The biaxial strain in its plane is varied until the film height of Sb2S3 (single layer), calculated with PET-OMat-S in UPET 0.3.1, lies within 0.008 Å of 6.579 Å. Calculations are available only at -1, -0.5, 0, +0.5 and +1 %.

The search starts at −0.5 %, which gives 6.537 Å. The result lies below the target, and one run cannot tell which way to move. Trying 0 % gives 6.497 Å. A linear estimate from the last two runs puts the target near −1.02 %. The closest available setting is −1 %, which gives 6.576 Å. This meets the target of 6.579 Å within the tolerance after three runs.